## Setting the band gap of Sb2S3 (single layer) by adjusting the strain along a shortest lattice vector under uniaxial stress

At which strain along a shortest lattice vector under uniaxial stress does the band gap of Sb2S3 (single layer) come to 1.081 eV, within 0.020 eV? This is determined here with HSE06@PBE calculations carried out in GPAW. The geometries were taken from an earlier relaxation with PBEsol. Runs can be carried out only at 0, +1.2, +2.4 and +4.8 %, so the answer has to be found among these settings.

Starting at 0 %, the calculation returns 1.147 eV. With the first run at an extreme setting and its value too high, all remaining choices lay on one side. Of these, +2.4 % was taken next. Its result was 1.093 eV. This result lies close enough to the target, so no further runs are needed.